Setting the density of Zr2TiN3 (C2/m) by adjusting the strain along [010] under uniaxial stress

This section determines the strain along [010] under uniaxial stress for which Zr2TiN3 (C2/m) attains a density of 6.738 g/cm³, to within 0.004 g/cm³, using PET-MAD-S 1.6 calculations in UPET 0.3.1. Runs can be carried out only at -2.4, -1.6, -0.8 and 0 %, so the answer has to be found among these settings.

The search begins at -1.6 %, where the result is 6.715 g/cm³. Stretching a crystal usually lowers its density, as is known from physics. With the current value too low, this fixes the side on which the next setting lies, and -2.4 % was therefore run. Its result was 6.741 g/cm³. With this result the target of 6.738 g/cm³ is met within the tolerance, and the search ends.